We sought the biaxial strain in the (001) plane at which the in-plane stress of AlGa7P8 (P-4m2) reached -2.816 GPa to within 0.300 GPa, using MACE-MPA-0 calculations in MACE. Runs were possible only at -2.4, -1.2, +1.2 and +2.4 %.

At +2.4 %, the first result was 2.775 GPa. So far the value had been too high. As more stretching needs more tensile stress, the search continued at -1.2 %, where the result was -1.459 GPa.

Following a straight line through the previous two runs to about -2.4 %, we ran at the nearest setting, -2.4 %, and obtained -2.995 GPa. That met the target. The final setting was -2.4 %, giving -2.995 GPa, after three runs.

For reference, the table gives every run in the order it was made.

```
strain (%)  in-plane stress (GPa)
2.4                         2.775
-1.2                       -1.459
-2.4                       -2.995
```